Among 9 crystals that contain germanium, we seek a volume per atom of 16.21 Å³, allowing a deviation of 0.09 Å³. Calculations with PW91 in SIESTA proceed one candidate at a time.

Each candidate comes with a known mean atomic mass, listed here.

| candidate | mean atomic mass (u) |
|---|---|
| GeO2 (P3_121) | 34.9 |
| Ni2Pd2Si3Ge (Pm) | 60.9 |
| Si3GeO8 (P-4) | 23.7 |
| HfGeO4 (P-6m2) | 52.5 |
| ZrGeN2 (P-6m2) | 48.0 |
| PdIrGe (P4/nmm) | 123.8 |
| NiPt3Si3Ge (Pm) | 100.1 |
| TaWSiGe (Pmm2) | 116.4 |
| LiPd2Ge (Heusler) | 73.1 |

The choice of candidates draws on earlier results for crystals that contain germanium: within this group, a larger volume per atom mostly accompanies a higher mean atomic mass.

1. The first candidate is NiPt3Si3Ge, and its volume per atom comes out as 15.23 Å³.
2. The value lies below the target. We therefore choose TaWSiGe, with a higher mean atomic mass of 116.4 u, and obtain 16.29 Å³.

This is the crystal the search looks for, and the search ends after two runs.